We want to know at which biaxial strain in the (001) plane the band gap of K2TaVO6 (Amm2) reaches 1.996 eV, within 0.005 eV. We answer this with PBEsol calculations in VASP. Runs are available at -2.25, -1.5, -0.75 and 0 % and at no other settings.

We begin at 0 % and obtain 1.928 eV. With the starting setting at the edge of what is available and its result below the target, the search can only proceed in one direction. It moves to -0.75 %, where the calculation returns 1.960 eV. From the last two results, a linear estimate places the target at roughly -1.59 %. The run at -1.5 %, the nearest available setting, yields 1.994 eV. This is within the tolerance, so the search is complete.